The volume per atom of MgAg (CsCl type) depends on the share of Mg replaced by Li, and the task is to find the setting at which it equals 17.45 Å³ within 0.20 Å³. All calculations use PBE in VASP 6.6.1. It should be kept in mind that the runs are restricted to the settings 0, 33.3, 66.7 and 100 %.

As a starting point, a run at 33.3 % yields 17.80 Å³.

The value lies above the target. Since one run alone does not indicate the direction to take, a second calculation is done at 0 %, which gives 18.51 Å³.

The result moved away from the target rather than towards it. A run on the other side, at 66.7 %, gives 16.96 Å³.

Between the neighbouring settings 33.3 % and 66.7 %, the result passes through the target of 17.45 Å³, but neither setting itself lies within the tolerance. A straight line between their results suggests the target would be reached at about 47 %. The closest actual result is that of 33.3 %, namely 17.80 Å³.